**Finding the share of Sr replaced by Ba that gives Sr3CdFe2O6 (C2/m) the wanted lattice parameter c**

We seek the share of Sr replaced by Ba at which Sr3CdFe2O6 (C2/m) attains a lattice parameter c of 7.00 Å to within 0.01 Å, determining it through SevenNet-l3i5 calculations in SevenNet. Calculations are available only at 0, 33.3, 66.7 and 100 %, so the answer has to be drawn from these settings.

The first run, at 0 %, gives 6.82 Å. A value that is too low at the very end of the range leaves only the settings on one side to be tried, and the search accordingly moved to 33.3 %, where the result was 6.90 Å. Linear estimation from the two most recent results places the target near 75 %. The closest setting on offer is 66.7 %, where the result is 7.00 Å. The result is therefore close enough to the target, and the search concluded after three runs.

Taken together, these calculations are summarized below in the order in which they were made.

\begin{tabular}{lr}
\hline
share replaced (\%) & c (Å) \\
\hline
0 & 6.82 \\
33.3 & 6.90 \\
66.7 & 7.00 \\
\hline
\end{tabular}